My goal was a strain normal to the plane of -0.92 % for Fe2OF3 (Cmcm), within 0.10 %, by adjusting the biaxial strain in the (001) plane. I did the calculations in VASP 6.6.1 at the PBE level. Any run I do has to be at one of -1, -0.5, +0.5 and +1 %, as no other settings are possible.

At -1 %, the first result was 0.99 %. The last result was too high, and since a crystal that is stretched in a plane usually gets thinner across it, -0.5 % was the sensible next setting. That run gave 0.49 %. The last two runs, joined by a straight line, point to about +0.91 %. I went with +1 %, the closest I could do, which gave -0.92 %. This is close enough to -0.92 %, and the search ended with that run.